I ran PBEsol in VASP 6.6.1 to find the biaxial strain in the (0001) plane at which LiCd5O3F5 (R3m) reaches a mean nearest-neighbour distance of 2.1532 Å. The tolerance was 0.0010 Å. I can only run it at -1, -0.5, 0, +0.5 and +1 %.

At 0 %, the first result is 2.1479 Å. Right now the value is too low. Since stretching a crystal usually moves its atoms apart, I moved to +0.5 %. The value there is 2.1527 Å. This is close enough to 2.1532 Å. The search ends after two runs.